We search 12 crystals that contain sulfur for a volume per atom of 13.7 Å³ within 0.2 Å³, calculating each candidate separately with r2SCAN+rVV10 in the unnamed plane-wave code. The following table gives the known mean atomic mass for all candidates.

| candidate | structure | mean atomic mass (u) |
|---|---|---|
| WSnS4 | P3m1 | 71.8 |
| Zn3Hg3TeSe3S2 | P31m | 102.2 |
| W2S3O3 | Cmm2 | 64.0 |
| ScAgS2 | P3m1 | 54.2 |
| Ge2TeS | P2_1/m | 76.2 |
| SnSO4 | Pnma | 35.8 |
| CdS | zinc blende | 72.2 |
| NbWSe3S | Pmm2 | 91.0 |
| TaS2 | CdI2 type | 81.7 |
| Hf4Te3Se3S2 | P3m1 | 116.5 |
| Ti2TaS6 | C2/m | 52.1 |
| MgZn4S5 | I-4m2 | 44.6 |

For crystals that contain sulfur, earlier results link a higher mean atomic mass to a larger volume per atom in most cases, and the choice of the next candidate follows this trend.

We start with WSnS4, whose volume per atom comes out as 20.7 Å³. Since the value is too high, we move to a lower mean atomic mass and calculate SnSO4 (35.8 u), which yields 13.8 Å³. After two runs, SnSO4 reaches 13.8 Å³, within the tolerance.